**A search over the share of Ge replaced by Si for a target lattice parameter b of GeP (single layer)**

The task is to find the share of Ge replaced by Si that brings the lattice parameter b of GeP (single layer) to 20.8147 Å, within 0.0400 Å. Each run is a calculation with PBE in GPAW. Runs are possible at 0, 16.7, 66.7, 83.3 and 100 %, and at no other setting.

A first calculation at 0 % yields 21.4683 Å. The value from the first run is too high. That run used the outermost setting, so nothing lies further in that direction. We therefore turn to 16.7 %, and obtain 21.3620 Å. The step was in the right direction but too small. The next setting is 66.7 %. There the value is 20.7916 Å. That value falls within the tolerance, and the search stops here. An interpolation between the runs places the exact value of 20.8147 Å at about 64.7 %.